Adjusting the biaxial strain in the (0001) plane to bring LaMg2Te3F (P-6m2) to a target band gap

LaMg2Te3F (P-6m2): which biaxial strain in the (0001) plane gives a band gap of 1.28 eV, to within 0.01 eV? Calculations with PBEsol in Quantum ESPRESSO should answer this. The available settings are 0, +0.8, +1.6 and +2.4 %. No runs are possible between or beyond them.

First run at +0.8 %: 1.36 eV.

Result above target, direction not yet known. A further run at 0 % gives 1.40 eV.

The last two runs, joined by a straight line, meet the target at roughly +2.40 %. Using +2.4 %, the nearest available, gives 1.28 eV.

This is close enough to 1.28 eV, so the search ends here, after three runs.